## Search over biaxial strain in the (11-20) plane for a specified band gap of Si4SnC5 (P3m1)

The question is at which biaxial strain in the (11-20) plane the band gap of Si4SnC5 (P3m1) reaches 2.09 eV, within 0.01 eV. Calculations with B3LYP in VASP are used to answer it. All calculations start from geometries relaxed with PBE. Calculations could be carried out only at the following settings: 0, +0.5, +1 and +1.5 %.

The series began at +1 %, with a result of 2.05 eV. As the value is too low and the direction is not yet known, a second point was calculated at 0 %. The result was 2.13 eV. A straight line through the last two runs reaches the target at about +0.50 %. The nearest available setting, +0.5 %, gave 2.09 eV. This meets the target of 2.09 eV: at +0.5 %, the result is 2.09 eV. The search took three runs.